Which share of Ti replaced by Hf puts the density of Y2Ti2O7 (Fd-3m) where we want it

At what share of Ti replaced by Hf does Y2Ti2O7 (Fd-3m) reach a density of 7.10 g/cm³, to within 0.10 g/cm³? Calculations with PBEsol in ABINIT 10.8.3 can settle this. For this one, runs can be done at 0, 25, 50, 75 and 100 % and nowhere in between.

Starting at 50 %, the run gives 6.43 g/cm³.

This falls short of the target. To find out which way to move, the next run is at 75 %, and it comes out at 7.07 g/cm³.

The result is within the tolerance around the target, which ends the search after two runs.